# A wanted Young's modulus and where to find it among crystals that contain titanium

We now ask which of 14 crystals that contain titanium has a Young's modulus of 168 GPa, within 8 GPa, calculating the Young's modulus for one candidate at a time with PET-OMat-S in UPET 0.3.1. Before starting, we list the formation energy of each candidate, which is known from earlier calculations.

```json
[
  {"candidate": "ZrTi3Co4Sb4 (P-43m)", "formation energy (eV/atom)": -0.67},
  {"candidate": "TiAl3Co3W (P-4m2)", "formation energy (eV/atom)": -0.20},
  {"candidate": "HfTiSi3Ge (Cm)", "formation energy (eV/atom)": -0.51},
  {"candidate": "HfTiN2 (R3m)", "formation energy (eV/atom)": -1.49},
  {"candidate": "Hf2Ti2NbN5 (I4mm)", "formation energy (eV/atom)": -1.62},
  {"candidate": "Ti2GaFe3 (P6_3/mmc)", "formation energy (eV/atom)": -0.36},
  {"candidate": "Ti5CN4 (Immm)", "formation energy (eV/atom)": -1.62},
  {"candidate": "Ti2NbPt (Heusler)", "formation energy (eV/atom)": -0.55},
  {"candidate": "Ti4TeSe2S5 (Cm)", "formation energy (eV/atom)": -1.15},
  {"candidate": "Hf3Ti4TaSi8 (Pm)", "formation energy (eV/atom)": -0.74},
  {"candidate": "TiTaW2Si4 (Pmm2)", "formation energy (eV/atom)": -0.22},
  {"candidate": "Ti5SnN6 (C2/m)", "formation energy (eV/atom)": -1.21},
  {"candidate": "TiNbCo6 (P4/mmm)", "formation energy (eV/atom)": -0.21},
  {"candidate": "TiAl2Co (Pmn2_1)", "formation energy (eV/atom)": -0.40}
]
```

Earlier results for crystals that contain titanium show that those with a higher formation energy mostly have a lower Young's modulus, and this guides our choice among the candidates.

The first candidate is HfTiN2, and the calculation gives a Young's modulus of 211 GPa. As the last result is too high, we pick Ti5SnN6, whose formation energy of −1.21 eV/atom is higher, and find 278 GPa. The rule of thumb fails for Ti5SnN6, whose result lies further from the target, and this reminds us that the formation energy is not the only influence. We carry on with the search. As the last result is too high, we pick Ti2NbPt, whose formation energy of −0.55 eV/atom is higher, and find 167 GPa. With this result inside the tolerance, we have found the crystal we were looking for.